The aim is to find the pressure at which Ba2MgWO6 (Fm-3m) has a volume per atom of 13.37 Å³ to within 0.05 Å³, using PET-OMat-S in UPET. Only 0, 2.5, 5 and 10 GPa can be used as settings for the runs.

A first calculation at 0 GPa yields 13.93 Å³.
So far the result is too high, and pressure lowers the volume per atom. That points to 5 GPa, which gives 13.40 Å³.
That is within the tolerance of the target, so the search stops here.